The question here concerns ZrHfO4 (Pmmn): what biaxial strain in the (001) plane brings its mean nearest-neighbour distance to 2.067 Å, give or take 0.001 Å? Calculations with PBEsol, carried out in VASP, provide the answer. In answering it, we can draw only on calculations at -1.5, -0.75, 0, +0.75 and +1.5 %, the settings at which runs are possible.

A first calculation at +1.5 % returns 2.081 Å. The result up to this point is too high. It is known that stretching a crystal usually moves its atoms apart, so the setting has to be shifted accordingly, and with +0.75 % the calculation gives 2.074 Å. From the last two points, a straight line hits the target at about 0.00 %. Running at 0 %, as close as the settings allow, yields 2.067 Å. The result is close enough to the target value of 2.067 Å to fall within the tolerance, and the search is complete after three runs.